This section looks for the biaxial strain in the (111) plane at which MgTe2 (Pa-3) has a mean nearest-neighbour distance of 2.8066 Å. A deviation of 0.0010 Å is allowed. The calculations use PET-OMat-S+D3(BJ) in UPET. The calculations can only be done at -1.5, -0.75, 0, +0.75 and +1.5 %.

The first calculation is at 0 %. The result is 2.8220 Å.

So far the result is too high. Since stretching a crystal usually moves its atoms apart, the next setting should be -1.5 %. The run with -1.5 % gives 2.8066 Å. The target of 2.8066 Å is met within the tolerance. The search took two runs.